Which of 13 crystals of the WC type reaches an elastic constant C11 of 417 GPa? A deviation of up to 10 GPa is accepted. The candidates are calculated one after the other, using MACE-MPA-0 in MACE.

Known values of the mean nearest-neighbour distance from earlier calculations are listed for all candidates.

```json
[
  {"candidate": "FePd", "mean nearest-neighbour distance (Å)": 2.689},
  {"candidate": "TaC", "mean nearest-neighbour distance (Å)": 2.275},
  {"candidate": "AgMo", "mean nearest-neighbour distance (Å)": 2.777},
  {"candidate": "NbP", "mean nearest-neighbour distance (Å)": 2.518},
  {"candidate": "WP", "mean nearest-neighbour distance (Å)": 2.458},
  {"candidate": "HfFe", "mean nearest-neighbour distance (Å)": 2.665},
  {"candidate": "MoP", "mean nearest-neighbour distance (Å)": 2.438},
  {"candidate": "NiPd", "mean nearest-neighbour distance (Å)": 2.632},
  {"candidate": "NbC", "mean nearest-neighbour distance (Å)": 2.286},
  {"candidate": "ZrS", "mean nearest-neighbour distance (Å)": 2.634},
  {"candidate": "NbCu", "mean nearest-neighbour distance (Å)": 2.807},
  {"candidate": "TaN", "mean nearest-neighbour distance (Å)": 2.226},
  {"candidate": "TiCu", "mean nearest-neighbour distance (Å)": 2.703}
]
```

Earlier results for crystals of the WC type show a trend. Those with a larger mean nearest-neighbour distance mostly have a lower elastic constant C11. This guides the choice of candidates.

The first calculation is for NiPd. The result is 260 GPa. The last result is too low. A crystal with a smaller mean nearest-neighbour distance is next. This is WP, with a mean nearest-neighbour distance of 2.458 Å. It gives 423 GPa. The tolerance is met. This crystal is the result of the search.